Finding the strain along [11-20] under uniaxial stress for a set volume per atom in TaBiTe4 (P-6m2)

This entry finds the strain along [11-20] under uniaxial stress at which the volume per atom of TaBiTe4 (P-6m2) reaches 29.88 Å³, within 0.02 Å³. Calculations with rev-vdW-DF2 in VASP supply each value. Only the settings -2.25, -1.5, -0.75 and 0 % are available for this search.

At 0 %, the first calculation gives 30.00 Å³. The current value is too high. It is known that stretching a crystal usually gives it more volume. This points the search to -1.5 %, and the run there gives 29.77 Å³.

A linear estimate from the last two runs puts the target near -0.78 %. The run at -0.75 %, the closest setting available, gives 29.88 Å³. The value falls within the tolerance of the target, which ends the search.